To find a crystal among 10 crystals that contain gallium whose effective hole mass equals 0.11 mₑ within 0.01 mₑ, we calculated the effective hole mass candidate by candidate using PBE+D3 in CP2K.

For each candidate, the band gap obtained in earlier calculations is given in the table below.

| candidate | band gap (eV) |
|---|---|
| Ga3AsP2 (P3m1) | 1.0 |
| GaN (wurtzite) | 1.7 |
| Al2GaInSb2AsP (Cm) | 0.5 |
| Al3GaSb4 (I-42m) | 0.8 |
| Ga4AsP3 (Amm2) | 1.1 |
| GaBSbAs (R3m) | 0.7 |
| GaInS2 (P6_3mc) | 0.8 |
| Al2GaAs2P (I-4m2) | 1.3 |
| Ga2TeSe (P3m1) | 0.4 |
| AlGaInAs3 (Cm) | 0.4 |

Earlier results for crystals that contain gallium link a larger band gap to a larger effective hole mass in most cases, and this tendency served as a guide in choosing among them.

The initial calculation, for Al2GaAs2P, gives 0.22 mₑ.

This is above the target, so we turned to a crystal with a smaller band gap, namely Al3GaSb4 (0.8 eV), which gives 0.13 mₑ.

A straight line through the last two results puts the target at a band gap of about 0.7 eV. Of the candidates left, GaBSbAs comes nearest, with 0.7 eV. It gives 0.14 mₑ.

Contrary to the rule of thumb, the result for GaBSbAs moved away from the target, indicating that the band gap is not the sole factor, and the search continued with the remaining candidates. As the value lies above the target, the search continued with Al2GaInSb2AsP, which has a smaller band gap of 0.5 eV and gives 0.12 mₑ.

With agreement within the tolerance, this crystal is the one sought, found after four runs.